The pressure at which NbVWS8 (Cm) reaches a chosen mean nearest-neighbour distance

At which pressure does the mean nearest-neighbour distance of NbVWS8 (Cm) reach 2.1896 Å, within 0.0006 Å? Calculations with rev-vdW-DF2 in VASP 6.6.1 answer this. Only the settings 0, 1, 2 and 3 GPa are available for the runs, so the answer has to be one of these.

At 0 GPa, the first calculation gives 2.2026 Å. It is known that pressure usually brings the atoms closer together. Since the value so far is too high, this points the search toward 2 GPa, and that setting gives 2.1937 Å. The linear estimate from the last two runs is about 2.9 GPa. The closest setting we can use is 3 GPa, and there the result is 2.1898 Å. No more runs are needed, since this result is within the tolerance of the target.